This section looks for the pressure at which ZrO2 (P4_2/nmc) has a volume per atom of 10.957 Å³. A deviation of 0.020 Å³ is allowed. The calculations use r2SCAN in the unnamed code. Results can be computed for 0, 1.5, 3 and 6 GPa, but not for any other setting.

The search begins at 0 GPa. Here the result is 11.297 Å³.
So far the result is too high. Since pressure lowers the volume per atom, the next setting should be 1.5 GPa. The run with 1.5 GPa gives 11.206 Å³.
A straight line through the last two runs reaches the target at about 5.6 GPa. The nearest available setting is 6 GPa. It gives 10.962 Å³.
This result is within the tolerance of the target. The search ends here.

The runs described so far are listed below. The first run is at the top.

```
pressure (GPa)  volume per atom (Å³)
0                             11.297
1.5                           11.206
6                             10.962
```